This section searches 8 crystals that contain nickel for a net spin moment per atom of 0.58 μB within 0.04 μB, calculating one candidate after another with LDA in the unnamed plane-wave code.

For each candidate, the volume per atom is available from earlier calculations. The values are these:

```json
[
  {"candidate": "MnZnNiRh", "structure": "Pmmm", "volume per atom (Å³)": 12.0},
  {"candidate": "Co3Ni4Sn4", "structure": "P3m1", "volume per atom (Å³)": 13.6},
  {"candidate": "FeNiS2", "structure": "Fd-3m", "volume per atom (Å³)": 12.6},
  {"candidate": "MgNiS2", "structure": "Fd-3m", "volume per atom (Å³)": 14.6},
  {"candidate": "MnAlNiRh", "structure": "Pmmm", "volume per atom (Å³)": 12.2},
  {"candidate": "FeNi", "structure": "CsCl type", "volume per atom (Å³)": 10.6},
  {"candidate": "CoNiPt4", "structure": "P4/nmm", "volume per atom (Å³)": 13.3},
  {"candidate": "CaCoNiSn2", "structure": "I-4m2", "volume per atom (Å³)": 18.9}
]
```

Earlier results for crystals that contain nickel show that those with a larger volume per atom mostly have a smaller net spin moment per atom. This guides the choice of the next candidate.

1. Calculation begins with MgNiS2, which gives 0.19 μB.
2. The value is below the target, which calls for a smaller volume per atom. CoNiPt4, at 13.3 Å³, gives 0.60 μB.

The target of 0.58 μB is met by CoNiPt4, at 0.60 μB, after two runs.